Screening of crystals that contain copper for a set density

PBE calculations in VASP 6.6.1 are run one candidate at a time to find which of 14 crystals that contain copper has a density of 5.1 g/cm³, within 0.2 g/cm³. Below, the known mean atomic mass is given for each candidate.

| candidate | structure | mean atomic mass (u) |
|---|---|---|
| MgCu5O6 | P3m1 | 36.5 |
| Mn2CuAuSb2 | Cm | 102.3 |
| ScCuP2 | P4/nmm | 42.6 |
| MnCuTe2 | P-3m1 | 93.4 |
| Cu4SO | P-43m | 50.4 |
| Co5Cu | P-3m1 | 59.7 |
| Na2NbCuO4 | P-6m2 | 33.3 |
| NaNiCuS2 | P3m1 | 41.9 |
| Zn3Cu2O5 | R3m | 40.3 |
| Cu2Pt | I4/mmm | 107.4 |
| Al7Cu3Ir2Ru2 | P4mm | 69.0 |
| Co3Ni4Cu | P4mm | 59.4 |
| Zn3CuO4 | Cm | 40.5 |
| CuAgO2 | C2/m | 50.9 |

In earlier results for crystals that contain copper, crystals with a higher mean atomic mass mostly show a higher density, and the candidates are chosen accordingly. Al7Cu3Ir2Ru2 is the first candidate. Its density is 8.5 g/cm³. MgCu5O6 follows, as its mean atomic mass of 36.5 u is lower and the last result was too high. The result is 5.1 g/cm³. That value lies within the tolerance, and the search among crystals ends here after two runs.